### Which pressure gives Mg2SiGeN4 (Pc) the wanted lattice parameter b

The question was at which pressure the lattice parameter b of Mg2SiGeN4 (Pc) reached 5.3434 Å, within 0.0050 Å. We answered it with SevenNet-0 calculations in SevenNet 0.13.0. We could run the calculations at 0, 2.5, 5 and 10 GPa and at no other settings.

The search began at 0 GPa, which gave 5.4465 Å. We had a value that was too high. The physics was clear: pressure usually shortens the lattice parameters. So 2.5 GPa came next. Its result was 5.4178 Å. We drew a straight line through the last two results. It hit the target near 9.0 GPa. We ran the closest setting, 10 GPa, and got 5.3418 Å. This lay within the tolerance of the target, so we stopped.